Searching among crystals that contain magnesium for a chosen linear thermal expansion coefficient at 300 K

Our question is which of 8 crystals that contain magnesium has a linear thermal expansion coefficient at 300 K of 15.4 ×10⁻⁶/K, allowing a tolerance of 0.6 ×10⁻⁶/K. We calculate the linear thermal expansion coefficient at 300 K with PBEsol in VASP, one candidate after another. The table below lists the formation energy of all candidates, taken from calculations done earlier.

| candidate | structure | formation energy (eV/atom) |
|---|---|---|
| MgBeSe2 | P3m1 | -0.905 |
| Mg4Ag4BiSb3 | P-43m | -0.227 |
| MgNiBi | half-Heusler | -0.230 |
| MgTl | CsCl type | -0.089 |
| Mg4GeSn | P4/mmm | -0.231 |
| MgNi3B | Pm-3m | -0.270 |
| Mg3ZnO4 | Cm | -2.429 |
| KMgSb | P4/nmm | -0.590 |

Earlier work on crystals that contain magnesium shows a trend that helps here, since a higher formation energy tends to come with a larger linear thermal expansion coefficient at 300 K. Following this trend, we can pick the next candidate more sensibly.

The first candidate is Mg4Ag4BiSb3, and the calculation gives a linear thermal expansion coefficient at 300 K of 16.4 ×10⁻⁶/K. Since the result is too high, the next candidate should have a lower formation energy. MgNi3B, at -0.270 eV/atom, gives 9.5 ×10⁻⁶/K. The result is too low. Following our rule, we turn to MgNiBi, which has a higher formation energy of -0.230 eV/atom, and obtain 15.1 ×10⁻⁶/K. Since this result falls within the tolerance, we have found the crystal that matches 15.4 ×10⁻⁶/K, after three runs.